### Finding the pressure that gives Ti2CS (P6_3/mmc) the wanted volume per atom

At what pressure does the volume per atom of Ti2CS (P6_3/mmc) come to 11.933 Å³, within 0.030 Å³? This is settled by calculations with the unnamed code using PBEsol. Only the settings 0, 2.5, 5 and 10 GPa are accessible to the calculations, which restricts the comparison to these points.

The opening run is made at 0 GPa and returns 12.090 Å³. The result so far was too high, and since pressure lowers the volume per atom, the next run used 5 GPa, which gave 11.801 Å³.

Linear estimation from the two most recent results places the target near 2.7 GPa. The closest setting on offer is 2.5 GPa, where the result is 11.941 Å³. The result is therefore close enough to the target, and the search concluded after three runs.